**A wanted mean nearest-neighbour distance for LaTaO4 (Cmc2_1) by adjusting the biaxial strain in the (001) plane**

Calculations with PET-MAD-S 1.6 in UPET 0.3.1 are used to find the biaxial strain in the (001) plane at which the mean nearest-neighbour distance of LaTaO4 (Cmc2_1) equals 2.030 Å within 0.001 Å. The choice is limited to -1.5, 0, +1.5 and +3 %, since calculations are possible at these settings and at no others.

The first run, at 0 %, gives 2.020 Å.

It is known that stretching a crystal usually moves its atoms apart. Because the current value is too low, the next run used +1.5 % and obtained 2.030 Å. That result is within the tolerance, and the search stops after two runs.